The aim is to determine the strain along [111] under uniaxial stress for which TiN (rock salt) attains a maximum zone-centre phonon frequency without LO shift of 528.15 cm⁻¹, within a tolerance of 0.50 cm⁻¹. The calculations are carried out in UPET with PET-OMAD-S. Calculations are available only at the following settings: 0, +0.8, +1.6 and +2.4 %.

The search begins at 0 %, where the result is 534.24 cm⁻¹. At the extreme setting used first, the value was too high. This leaves only the settings on one side to be tried. The run at +0.8 % gives 531.69 cm⁻¹.

From the last two runs, a linear estimate puts the target at about +1.91 %. Of the settings available, +1.6 % lies closest, and there the result is 528.20 cm⁻¹. This value meets the target of 528.15 cm⁻¹ within the tolerance, which concludes the search.